Finding the biaxial strain in the (10-10) plane that gives MgZn5Se6 (P3m1) the wanted minimum direct gap

So here's the problem: for MgZn5Se6 (P3m1), what biaxial strain in the (10-10) plane gives a minimum direct gap of 2.44 eV, to within 0.01 eV? We'll work it out with HSE06@PBE calculations in GPAW. We took the structures as relaxed with LDA and then ran the calculations on them. We can only run the calculation at a fixed set of settings, namely -0.8, 0, +0.8 and +1.6 %.

Our first setting is 0 %, and it gives 2.64 eV. We're above the target, and from one run we can't see which way to go. The next run, at +1.6 %, gives 2.43 eV. Since this is within the tolerance of the target value, there is no need for another run. Interpolating between the runs, we'd hit exactly 2.44 eV at about +1.524 %.